At which biaxial strain in the (0001) plane does the minimum direct gap of Zn2CdHgS4 (P3m1) come to 0.652 eV, within 0.005 eV? Calculations with PBE in VASP 6.6.1 are used to answer this. Calculations are available only at the following settings: -3, -2, -1 and 0 %.

The first run, at 0 %, gives 0.674 eV. The search proceeds to -2 % and obtains 0.623 eV. This follows from the first run, made at the edge of the range, having returned too high a value, which left only one side to explore.

Drawing a straight line through the last two results gives about -0.9 % for the target. The run is made at -1 %, the nearest available setting, and yields 0.655 eV. This is within the tolerance, and the search ends after three runs.